### On the choice of biaxial strain in the (0001) plane for a given minimum direct gap of Cd3SeS2 (P3m1)

This search seeks the biaxial strain in the (0001) plane for which Cd3SeS2 (P3m1) has a minimum direct gap of 0.440 eV, with a tolerance of 0.005 eV. Each run is a PBE+SOC calculation performed in GPAW. All structures were first relaxed using PBE, and the present calculations were performed on these relaxed structures. Within this study, a crystal can be evaluated at -3, -2, -1 and 0 % only.

A first calculation is made at 0 % and returns 0.538 eV. The first run used the extreme setting, and the value it gave is too high. Only settings on one side of the range remain, so -2 % is tried next. It gives 0.485 eV. A linear estimate from the two latest runs gives approximately -3.7 %. The nearest available setting is -3 %, where the result is 0.441 eV. This value satisfies the tolerance, and the search therefore ends.